To find which of 11 crystals that contain gallium reaches a volume per atom of 25.670 Å³ within 0.700 Å³, the candidates are calculated in turn with SevenNet-l3i5 in SevenNet.

The mean atomic mass of each candidate is already known and is listed below.

```
candidate                  mean atomic mass (u)
LaGaO3 (cubic perovskite)                 51.33
LiGaSeS (I2_12_12_1)                      46.92
Ga8Sb7As (F-43m)                          92.81
AlGa4As4N (I-4m2)                         61.96
Ga3SbAs2 (Imm2)                           80.13
Ga5InSb3P3 (Cm)                           76.80
Ba2TaGaO6 (Fm-3m)                         62.13
YAlGa2N4 (R3m)                            38.92
GaIn5Sb5P (Cm)                           106.97
GaInTeSe (Ima2)                           97.78
Al2GaInCu4O8 (C2/m)                       38.79
```

For crystals that contain gallium, earlier results indicate that the volume per atom is mostly larger where the mean atomic mass is higher. The search uses this to decide which candidate to try.

The first candidate is GaIn5Sb5P, with a calculated volume per atom of 33.626 Å³. Because the value is too high, the search turns to Ga3SbAs2, which has a lower mean atomic mass (80.13 u). The calculation gives 25.625 Å³. The search is complete after two runs, because this crystal matches the target within the tolerance.